Screening crystals of space group C2/m for a crystal with a given formation energy

Using r2SCAN+rVV10 in the unnamed plane-wave code, we calculate the formation energy of 10 crystals of space group C2/m one by one until a value of −2.149 eV/atom, within 0.090 eV/atom, turns up.

The candidates and their mean nearest-neighbour distance, as found in earlier calculations, are these:

| candidate | mean nearest-neighbour distance (Å) |
|---|---|
| Hf3SnSe2S6 | 2.566 |
| Ta8Nb2C5 | 2.185 |
| Al2O3 | 1.784 |
| Ta8Nb2Ge5 | 2.615 |
| YAl5N6 | 2.033 |
| Ta8Nb2Si5 | 2.536 |
| Sc4InN5 | 2.222 |
| HfPtS4 | 2.439 |
| Mg4Cd3O7 | 2.109 |
| Y2ScAl3N6 | 2.132 |

Among crystals of space group C2/m, a larger mean nearest-neighbour distance has mostly gone with a higher formation energy in earlier results, and this guides which candidate we try.

We start with Sc4InN5. Its formation energy comes out as −1.799 eV/atom. The value is above the target. A smaller mean nearest-neighbour distance is therefore sought, and Mg4Cd3O7 (2.109 Å) is calculated next, giving −2.200 eV/atom. That matches the target within the tolerance. This crystal is the one we were looking for.